The density of Li2TiMoO6 (P4/mmm) was calculated with the unnamed plane-wave code at the PBE level for several values of the pressure, until a value of 3.810 g/cm³ was reached within 0.020 g/cm³. Only the settings 0, 5, 10 and 20 GPa could be sampled in the calculations.

The first calculation, performed at 10 GPa, yielded 3.861 g/cm³.

The value obtained so far was too high. Since pressure raises the density, the search moved to 5 GPa, which gave 3.770 g/cm³.

Although the target of 3.810 g/cm³ is bracketed by the results for the neighbouring settings 5 GPa and 10 GPa, both deviate from it by more than the tolerance. The best agreement is found for 5 GPa, with 3.770 g/cm³. By linear interpolation, the target would be reached at roughly 7.2 GPa.